This example shows how to search for the share of Mg replaced by Hf that brings the lattice parameter a of MgB2 (P6/mmm) to 3.127 Å, within 0.003 Å. Each run is a PBEsol calculation in VASP. Runs are possible at 0, 33.3, 66.7 and 100 %, and at no other settings in between or beyond these.

The first run, at 66.7 %, gives 3.112 Å. We are below the target, and we cannot tell from one result which way to go. A run at 33.3 % gives 3.095 Å.

The last two runs define a straight line, which crosses the target near 96 %. The closest setting on offer is 100 %. It gives 3.126 Å. This lies within the tolerance, so the search is finished after three runs.

To sum up, the following table gathers the runs described so far, listed in the order in which they were done.

| share replaced (%) | a (Å) |
|---|---|
| 66.7 | 3.112 |
| 33.3 | 3.095 |
| 100 | 3.126 |